I looked for the strain along [010] under uniaxial stress at which the transverse strain of AlGa3O6 (Cm) hits 0.201 % (tolerance 0.040 %), using PBE in VASP. Runs are only available at -1.6, -0.8, +0.8 and +1.6 %.

A first run at +1.6 % gives -0.392 %. Since a crystal that is stretched in one direction usually shrinks across it and the value so far is too low, -0.8 % is the next setting to try. It gives 0.199 %. That is within the tolerance, so the search stops here.